Here is the question. At which pressure does the lattice parameter a of CoCu2AuSn4 (P3m1) reach 4.111 Å, within 0.008 Å? We answer it with CHGNet 0.3.0 calculations in the chgnet package. Nothing between the listed points is computed. The available settings are 0, 1.5, 3 and 4.5 GPa.

The search begins at 3 GPa, which gives 4.087 Å. Right now we are too low. From physics, pressure usually shortens the lattice parameters. So the next run should use 0 GPa. That run gives 4.176 Å. From a straight line through the last two runs, the target sits at roughly 2.2 GPa. Running at 1.5 GPa, the closest option, gives 4.127 Å. So no available setting meets the target of 4.111 Å. The neighbours 1.5 GPa and 3 GPa bracket it. Both results miss the tolerance. The nearer one is 1.5 GPa, giving 4.127 Å. A linear estimate puts the target at about 2.1 GPa.